Among 10 crystals of three elements, which one reaches a volume per atom of 21.2 Å³, within 0.4 Å³? Candidates are calculated one by one with r2SCAN+rVV10 in the unnamed code. Already known for every crystal is the mean atomic mass, given in the table below.

```
candidate         structure  mean atomic mass (u)
MoTeS                   R3m                 85.20
V3Ga3N8                 P-6                 33.86
GaInAs2                P3m1                 83.60
V2MoO8                   Cm                 29.62
GeSnO3                  R32                 47.87
LaIr3Pb2             P6/mmm                188.33
ZrNiGe2              P4/nmm                 73.79
CaTiO3     cubic perovskite                 27.19
GaBP2                 P-3m1                 35.62
In3NiAg                P3m1                102.20
```

For crystals of three elements, earlier results suggest that a higher mean atomic mass usually comes with a larger volume per atom, so the choice follows that trend.

1. Starting with GaBP2, the result is 14.4 Å³.
2. To bring the value up, In3NiAg is next, as its mean atomic mass is higher (102.20 u). The result is 19.5 Å³.
3. That is too low, so a crystal with a higher mean atomic mass comes next: LaIr3Pb2, whose mean atomic mass is 188.33 u. It gives 21.0 Å³.

It falls within the tolerance, so the crystal has been found.